# A target shear modulus among crystals that contain oxygen

A shear modulus of 61.6 GPa, within 2.0 GPa, is the target for a search among 9 crystals that contain oxygen. Each candidate is calculated in turn with MACE-MPA-0 in MACE 0.3.16.

The formation energy of each candidate is known from earlier calculations and is listed below.

```
candidate    structure  formation energy (eV/atom)
ZnAl4CdO8         C2/m                       -2.51
HfZn4SnO8        F-43m                       -1.93
Sc2HfGeO7           Cm                       -3.16
La3Ge2N3O4        Immm                       -1.90
Ba2TaAsO6        Fm-3m                       -2.61
Cs2K3NaTeO2      P-4m2                       -1.06
Lu2ScAlO6        P-6m2                       -3.60
NaLaRu2O6       P4/mmm                       -1.80
BaZn3Pb2O6          C2                       -1.56
```

The choice is guided by earlier results for crystals that contain oxygen, in which a higher formation energy mostly came with a lower shear modulus.

The first candidate is BaZn3Pb2O6, with a calculated shear modulus of 22.7 GPa. As the last value lies below the target, Ba2TaAsO6, with a lower formation energy of -2.61 eV/atom, follows. It yields 60.7 GPa. This crystal is therefore the one sought, and the search ends after two runs.